We look for the thickness of a film with (110) faces that brings the density of states near the Fermi level of LiZn (CsCl type) to 0.57 states/eV per atom within 0.01 states/eV per atom, using PBEsol in GPAW 26.7.0. Runs are possible at 4.3, 8.6, 12.9 and 17.2 Å, and at no other setting.

The first run, at 17.2 Å, gives 0.34 states/eV per atom. The run at the extreme setting returns a value below the target. This leaves settings on one side only, and the next candidate there is 12.9 Å. It yields 0.40 states/eV per atom.

Still short of the target, we step further to 8.6 Å, which returns 0.48 states/eV per atom. The direction is right, the step too small. At 4.3 Å, further on, we obtain 0.57 states/eV per atom. With this run the target 0.57 states/eV per atom is met within the tolerance. The search is complete after four runs.